# The mean nearest-neighbour distance of FeRuBi2O6 (R3) as a function of biaxial strain in the (0001) plane

Calculations with PBE, done in VASP 6.6.1, are used to find the biaxial strain in the (0001) plane at which the mean nearest-neighbour distance of FeRuBi2O6 (R3) comes to 2.060 Å, within a tolerance of 0.001 Å. For reference, the available settings are -4.5, -3, -1.5 and 0 %, and no others.

The search starts at −1.5 %, with a result of 2.078 Å. The current value is too high. From physics, stretching a crystal usually moves its atoms apart, so the search steps to −4.5 %. This gives 2.060 Å. The value is now close enough to 2.060 Å, and the search ends after two runs.